The question is which of 11 crystals of space group P3m1 that contain nitrogen has a Young's modulus of 124 GPa, within 9 GPa. I calculated the Young's modulus with PET-MAD-S 1.6 in UPET, one candidate at a time. Earlier calculations give the following formation energy for the candidates:

| candidate | formation energy (eV/atom) |
|---|---|
| Al3Ga3AsN5 | −0.837 |
| Zr2MoCN2 | −1.243 |
| MgZrN2 | −1.550 |
| Ga3AsPN | −0.263 |
| In6PN5 | −0.083 |
| ZrCuN2 | −0.774 |
| Ti2MoCN2 | −1.252 |
| Hf2MoCN2 | −1.269 |
| Hf2WCN2 | −1.009 |
| TaAl2WN4 | −0.954 |
| ZrHfVN3 | −1.681 |

The earlier results for crystals of space group P3m1 that contain nitrogen point to a trend: a higher formation energy mostly goes along with a lower Young's modulus. That's what guides the choice here. The first calculation is for Hf2MoCN2. It gives 301 GPa. That's too high, so next is a crystal with a higher formation energy: Ga3AsPN, at −0.263 eV/atom. It gives 125 GPa. This crystal fits 124 GPa, which means the search is over after two runs.